This search looked for the biaxial strain in the (10-10) plane that gave Na2HCl (R-3m) a volume per atom of 19.375 Å³, within 0.020 Å³. The volume per atom was calculated with PBE, using Quantum ESPRESSO. Runs were possible only at the settings -1, -0.5, 0, +0.5 and +1 %, so the calculations were limited to these values.

I started at 0 %, which gave 19.128 Å³.

At this point the value was too low. From physics, stretching a crystal usually gives it more volume. Following this, +1 % was run next and gave 19.363 Å³.

The run at +1 % gave 19.363 Å³, which met the target of 19.375 Å³. In total, two runs were needed.